### The density of MgGeN2 (R3m) as a function of pressure

The question is this. At which pressure does the density of MgGeN2 (R3m) reach 4.471 g/cm³, within 0.020 g/cm³? We answer it with calculations using PBEsol in VASP. The available settings are limited to 0, 5, 10 and 15 GPa. Other settings cannot be computed.

Our first run is at 0 GPa. It yields 4.334 g/cm³. Here the result is too low. Since pressure raises the density, we can tell where to look rather than guess. The next run uses 5 GPa, and it yields 4.481 g/cm³. We are now within the tolerance, and the search is complete. An interpolation between the runs puts the exact value of 4.471 g/cm³ at about 4.66 GPa.